**Screening crystals of three elements for a given minimum direct gap**

To find which of 11 crystals of three elements has a minimum direct gap of 3.33 eV within 0.10 eV, we run SCAN calculations in VASP, one candidate at a time. The structures used here come from a prior relaxation with r2SCAN. We already know the mean atomic mass of each candidate, collected in the table below.

```
candidate  structure  mean atomic mass (u)
MgGeP2         P-4m2                  39.7
LiInSe2       I4/mcm                  69.9
GaInO3          R-3c                  46.5
Sr2PbO4         Pbam                  63.8
NaHO          P2_1/m                  13.3
Mg2PbS3        P-3m1                  58.7
Rb5NaSe3       P-62m                  76.4
K2SnCl6       P4/mnc                  45.5
NaIO4         I4_1/a                  35.6
Y2Si2O7         C2/m                  31.5
Sr2HfO4       I4/mmm                  59.7
```

The choice is guided by earlier results for crystals of three elements: those whose mean atomic mass is higher mostly have a minimum direct gap that is smaller.

The search opens with GaInO3, and its minimum direct gap is 2.10 eV. That is too low, so we turn to a crystal with a lower mean atomic mass: NaIO4, whose mean atomic mass is 35.6 u. It gives 2.48 eV. The last result is too low, which points to a crystal with a lower mean atomic mass. For Y2Si2O7, with 31.5 u, we get 5.36 eV. Where does this leave the search? Judging by the results and the rule used to choose candidates, the wanted mean atomic mass lies between 31.5 u and 35.6 u. None of the remaining candidates sits in that window, so the search ends after three runs. The best we found was 2.48 eV for NaIO4.